### Worked solution: matching the density of LiAuI4 (P2_1/c) by choice of biaxial strain in the (001) plane

Here I determine the biaxial strain in the (001) plane at which LiAuI4 (P2_1/c) reaches a density of 6.134 g/cm³, within 0.005 g/cm³, by calculation with PBE+D3(BJ) in VASP. Only the following settings can be computed: 0, +0.5, +1 and +1.5 %.

Starting at 0 %, I get 6.167 g/cm³. With the value too high, I use the fact that stretching a crystal usually lowers its density and pick +0.5 % next. This gives 6.133 g/cm³. I am now within the tolerance of the target and stop after two runs. If I interpolate between the runs, the value 6.134 g/cm³ falls at about +0.485 %.